The question addressed is at which biaxial strain in the (100) plane the density of Cs2CdSnI6 (P4/m) comes to 4.47 g/cm³, within 0.01 g/cm³. It is answered with SevenNet-0 calculations in SevenNet. The available settings are limited to -0.75, 0, +0.75 and +1.5 %.

A first run is made at 0 % and gives 4.50 g/cm³.
The value obtained so far is too high. Since stretching a crystal usually lowers its density, +1.5 % was run next, and 4.43 g/cm³ was obtained.
A linear estimate from the last two runs places the target at about +0.64 %. The run is made at +0.75 %, the nearest available setting, and gives 4.46 g/cm³.
The result is close enough to 4.47 g/cm³, so the search is ended. In total, three runs were made.